Worked exercise: from a list of 10 crystals that contain sulfur, identify one with a shear modulus of 4.13 GPa, give or take 0.90 GPa. The calculations use r2SCAN+D3(BJ) in VASP and are done one by one. The table below gives the formation energy of each candidate, taken from earlier calculations.

| candidate | formation energy (eV/atom) |
|---|---|
| CSO (R3m) | -0.5890 |
| WSeS (Cm) | -0.7967 |
| SiGe3S8 (I-42m) | -0.5251 |
| GaInS2 (R3m) | -0.7491 |
| TiSeS (P3m1) | -1.4463 |
| BiSbSe2S (P2/m) | -0.3785 |
| GeSeS (P3m1) | -0.2395 |
| Zr2SeS3 (P-3m1) | -1.7927 |
| AgCSN (P2_1/m) | 0.1932 |
| ZrHfS4 (P3m1) | -1.8760 |

Previous results for crystals that contain sulfur suggest that a higher formation energy generally accompanies a lower shear modulus. The choice of candidate is guided by this.

The first candidate is Zr2SeS3, whose shear modulus comes out at 25.16 GPa.

The result is above the target. The next candidate should have a higher formation energy, and BiSbSe2S, at -0.3785 eV/atom, gives 21.16 GPa.

Since the value is too high, we choose AgCSN, with a higher formation energy of 0.1932 eV/atom, and obtain 4.58 GPa.

With this result we have found the crystal sought, and the search ends.